A crystal with a chosen band gap among crystals of three elements

Among 12 crystals of three elements, we look for one with a band gap of 4.31 eV, within 0.20 eV. Each candidate is calculated in turn with PBEsol in VASP.

The mean atomic mass of each candidate is already known and listed below.

```
candidate          mean atomic mass (u)
MgGaF5 (Pm)                       27.00
Ge2Sb2Te5 (R-3m)                 114.09
AlGa3P4 (Pmm2)                    45.01
Zr2TeS (R-3m)                     85.53
KYSe2 (P4/mmm)                    71.49
CsC2O2 (I4/mmm)                   37.79
Ga3Au10Sn3 (P1)                  158.44
ZnCd7S8 (P3m1)                    69.30
Ga7ReAs8 (P1)                     79.60
KB3H8 (Cmcm)                       6.63
K2Ag2O5 (P4/mmm)                  41.55
HfSiO4 (I4_1/amd)                 45.10
```

Earlier results for crystals of three elements show that those with a higher mean atomic mass mostly have a smaller band gap. This guides the choice among the candidates. The calculation for K2Ag2O5, the first candidate, gives 0.00 eV. Too low. The next candidate should have a lower mean atomic mass, so we take KB3H8 (6.63 u). Its result is 5.47 eV. The last two results, joined by a straight line, reach the target at a mean atomic mass of about 14.04 u. Next comes MgGaF5, the closest left at 27.00 u, which gives 4.42 eV. This result lies within the tolerance, which identifies the crystal being searched for.